### Which of the crystals of four elements has the minimum direct gap I want?

The task: find among 8 crystals of four elements one whose minimum direct gap is 4.692 eV, within 0.100 eV. I worked through the candidates one at a time with HSE06@PBE in GPAW 26.7.0. Before these calculations, I had relaxed the crystal structures with PBE. I started from the known mean atomic mass of each candidate:

```
candidate           mean atomic mass (u)
NaNb2HO6 (R3)                       30.6
CsRbMg2F6 (P-6m2)                   38.1
YGa2BiO6 (R3)                       53.3
Ba2NaLiSb2 (P-62m)                  91.4
KNaBr2F8 (I422)                     31.2
SiGePb2C4 (P3m1)                    70.4
RbCaIBr2 (Pmma)                     82.5
SrSn2PbO6 (Fm-3m)                   62.8
```

In earlier results for crystals of four elements, a higher mean atomic mass is mostly paired with a smaller minimum direct gap. I used that pattern to decide which candidate to try.

The first candidate is SiGePb2C4, and its minimum direct gap comes out as 1.043 eV.

Since the value is too low, I chose KNaBr2F8, with a mean atomic mass of 31.2 u, which is lower. The result is 4.711 eV.

This crystal fits the target of 4.692 eV, and I stopped there after two runs.